So for AlRh (CsCl type), we're looking for the thickness of a film with (110) faces where the density of states near the Fermi level comes out at 0.32 states/eV per atom, within 0.01 states/eV per atom. The runs are PBE, done in the unnamed code. The choices are 4.2, 8.5, 12.7 and 17 Å. Those are the only settings we can run.

First run: 4.2 Å. Result: 0.58 states/eV per atom.

The first run used the extreme setting. Its value came out too high. That leaves one direction. We try 12.7 Å and get 0.32 states/eV per atom. Close enough to 0.32 states/eV per atom. We can stop.